Goal: among 11 films with (110) faces, find one with an electron affinity of 4.4 eV within 0.1 eV. Each candidate is calculated in turn with PBEsol using VASP 6.6.1. Known values of the band gap, from earlier calculations, for each candidate:

| candidate | crystal structure | film | band gap (eV) |
|---|---|---|---|
| TiO2(110) | I4_1/amd | 8.0 Å | 2.557 |
| Ba2S3(110) | I4_1md | 4.2 Å | 1.716 |
| BaSrTe2(110) | – | 9 Å, Ba at the surface | 1.463 |
| ZrO2(110) | I4_1/amd | 5.6 Å | 3.946 |
| Rb4HCl3(110) | P4/mmm | 9.7 Å | 2.928 |
| Cs2RbI3(110) | I4/mmm | 3.8 Å | 3.906 |
| MgSnAs2(110) | I-42d | 8.6 Å | 0.814 |
| InP(110) | zinc blende | 10.4 Å | 0.990 |
| MgZnO2(110) | – | 8 Å, Zn at the surface | 1.243 |
| MgO(110) | rock salt | 6.0 Å | 1.982 |
| Na2BrCl(110) | P4/mmm | 8.7 Å | 4.609 |

The choice is guided by earlier results for films with (110) faces: where the band gap is larger, the electron affinity is mostly smaller.

The first candidate is Cs2RbI3(110), and its electron affinity comes out as 1.5 eV. Since the result falls short of the target, MgSnAs2(110) follows, with a smaller band gap of 0.814 eV, and yields 4.4 eV. This is the crystal that was looked for. It meets 4.4 eV, and the search needed two runs.